Strain along [11-20] under uniaxial stress as a route to a target volume per atom in Li2TaNbO6 (R-3)

The strain along [11-20] under uniaxial stress is varied until the volume per atom of Li2TaNbO6 (R-3) comes to 10.52 Å³, within 0.01 Å³. The runs use PBEsol in VASP 6.6.1. The search is limited to the settings -1, -0.5, 0, +0.5 and +1 %, since runs are possible there and nowhere else.

At 0 %, the first value is 10.58 Å³. The current result is too high, and stretching a crystal usually gives it more volume. The search therefore continues with -1 %, which gives 10.52 Å³. This is within the tolerance. The search is complete.